Here we look for a biaxial strain in the (001) plane that brings the density of Ga2O3 (C2/m) to 5.418 g/cm³. The tolerance is 0.020 g/cm³. The runs use GFN1-xTB in tblite 0.8.0. Keep the available settings in mind. They are -2, -1, 0, +1 and +2 %, and nothing in between.

The first run, at -1 %, gives 5.647 g/cm³. With the value too high, we look to what we know: stretching a crystal usually lowers its density. This points to +1 %, which gives 5.488 g/cm³. A straight line through the last two runs reaches the target at about +1.9 %. The nearest available setting is +2 %. It gives 5.409 g/cm³. That is within the tolerance, so the search stops here.